The task is to find, among 11 films that contain phosphorus, a crystal whose work function is 4.79 eV, within 0.04 eV. Each candidate is calculated in turn with PBE as implemented in Quantum ESPRESSO.

Values of the mean nearest-neighbour distance are already available for all candidates from earlier calculations and are summarized in the following table.

```
candidate       crystal structure                     film  mean nearest-neighbour distance (Å)
HfMoP(10-10)                P-62m                    6.0 Å                               2.5590
LaNi2P2(100)               I4/mmm                    8.0 Å                               2.3665
TaAsP(100)                   C2/m                   12.1 Å                               2.5666
LuScP2(110)                P4/mmm                    8.2 Å                               2.6632
LiGaAgPTe(110)                  –  10 Å, Ag at the surface                               2.5564
MnP(001)                     Pnma                    5.9 Å                               2.2776
TiNbP2(100)                  Imm2                    9.9 Å                               2.4621
HfP(001)                rock salt                   15.7 Å                               2.5559
CoWP(010)                    Pnma                    7.5 Å                               2.2923
Ir2P(111)                       –  10 Å, Ir at the surface                               2.3914
GaInP2(11-20)                R-3m                    3.8 Å                               2.3928
```

For films that contain phosphorus, earlier results indicate that the work function is mostly smaller when the mean nearest-neighbour distance is larger. The search makes use of this. The search begins with Ir2P(111). Its work function is 4.95 eV. Because this is too high, the search moves to TiNbP2(100), a crystal with a larger mean nearest-neighbour distance of 2.4621 Å. Its result is 4.57 eV. From the last two results, a linear estimate suggests a mean nearest-neighbour distance of about 2.4212 Å. We therefore calculate GaInP2(11-20), whose mean nearest-neighbour distance of 2.3928 Å is the closest left, and obtain 4.77 eV. GaInP2(11-20) meets the target with 4.77 eV, after three runs.